We searched 10 crystals of two elements for one with a mean nearest-neighbour distance of 2.80 Å (within 0.01 Å). Candidates were calculated one after another with GAM in VASP 6.6.1.

For each candidate, the mean atomic mass was known beforehand:

| candidate | mean atomic mass (u) |
|---|---|
| GaP (rock salt) | 50.3 |
| InS (I4/mmm) | 73.4 |
| ScP (rock salt) | 38.0 |
| NbPt (CsCl type) | 144.0 |
| SnO2 (I-42d) | 50.2 |
| Ta4W (I4/m) | 181.5 |
| IrSe2 (rutile) | 116.7 |
| PdSi2 (fluorite) | 54.2 |
| AlAg (CsCl type) | 67.4 |
| Ni3Sn4 (C2/m) | 93.0 |

We used a trend from earlier results for crystals of two elements: those with a higher mean atomic mass mostly have a larger mean nearest-neighbour distance.

A first calculation for PdSi2 gave 2.47 Å.

Since the result was too low, we chose IrSe2, with a higher mean atomic mass (116.7 u). Its result was 2.51 Å.

This was too low, so a crystal with a higher mean atomic mass came next: Ta4W, whose mean atomic mass is 181.5 u. It gave 2.80 Å.

So this was the crystal in question, found after three runs.